Tuning ZrO2 (P4_2/nmc) to a target transverse strain by way of the strain along [001] under uniaxial stress

The question is at which strain along [001] under uniaxial stress the transverse strain of ZrO2 (P4_2/nmc) comes to 0.16 %, within 0.03 %. It is settled by PET-OMat-S calculations run in UPET 0.3.1. The settings open to us are limited to -3, -1.5, +1.5 and +3 %.

A first calculation at −3 % yields 0.33 %. Current result too high, and a crystal that is stretched in one direction usually shrinks across it, so the search moves to +1.5 %. Result: −0.15 %. A linear estimate from the last two runs points to about −1.4 %. The closest available setting, −1.5 %, gives 0.16 %. Target reached within the tolerance after three runs, so no further runs are needed.

All runs above, in order of execution:

| strain (%) | transverse strain (%) |
|---|---|
| −3 | 0.33 |
| 1.5 | −0.15 |
| −1.5 | 0.16 |